Goal: the biaxial strain in the (0001) plane where CoRu4 (R-3m)'s density comes to 11.517 g/cm³, within 0.040 g/cm³. Calculations are done with PBE in Quantum ESPRESSO. Runs are possible only at -2.4, -1.2, 0, +1.2 and +2.4 %.

The first run is at +2.4 %. It gives 11.111 g/cm³. The result is too low. Recall that stretching a crystal usually lowers its density. We therefore try +1.2 % and get 11.310 g/cm³.

From the last two runs, a straight line puts the target at about 0.0 %. The nearest setting is 0 %. There we get 11.517 g/cm³. This meets the target 11.517 g/cm³. No further runs are needed.